For CoSe (NiAs type), the strain along [0001] under uniaxial stress is sought at which the volume per atom equals 14.68 Å³, with a tolerance of 0.01 Å³. The values are obtained from calculations with PET-OMat-S in UPET 0.3.1. Only the settings -3.6, -2.4, -1.2 and 0 % are accessible to calculation.

The first run, at 0 %, gives 14.74 Å³.

It is known that stretching a crystal usually gives it more volume. As the value at this stage is too high, the search proceeds to -1.2 %, which gives 14.68 Å³. At -1.2 %, the calculation gives 14.68 Å³, which meets the target. This completes the search after two runs.